Which of 11 elemental crystals has a bulk modulus of 298.72 GPa, within 9.00 GPa? We calculate the bulk modulus one candidate at a time with CHGNet 0.3.0 in the chgnet package. Earlier calculations give the volume per atom of each candidate, as the following table lists.

| candidate | volume per atom (Å³) |
|---|---|
| Zr (fcc) | 23.417 |
| Al (P6_3/mmc) | 16.586 |
| Ru (fcc) | 13.969 |
| Mo (bcc) | 15.909 |
| Si (diamond) | 20.359 |
| Fe (bcc) | 11.540 |
| C (diamond) | 5.700 |
| Ru (hcp) | 13.961 |
| Ti (hcp) | 17.436 |
| Au (fcc) | 18.150 |
| Co (hcp) | 10.896 |

Earlier results for elemental crystals show that those with a larger volume per atom mostly have a lower bulk modulus. We use this to guide the choice.

The search begins with Ru (fcc) and obtains 283.82 GPa. That is too low, so we take a crystal with a smaller volume per atom: Ru (hcp), with 13.961 Å³. It gives 296.59 GPa. That matches the target 298.72 GPa within the tolerance, and the search stops at this crystal after two runs.